I wanted to know at which share of Zn replaced by Cu the mean nearest-neighbour distance of ZnS (zinc blende) reaches 2.259 Å, within 0.005 Å. I answered this with calculations using PBEsol in VASP 6.6.1. The answer has to come from runs at 0, 25, 50, 75 and 100 %, as I cannot run at any other setting.

At 25 %, the first run gives 2.276 Å. This is above the target. To learn which way to go, I made a second run at 50 % and obtained 2.257 Å. With this result the search is finished, after two runs in total.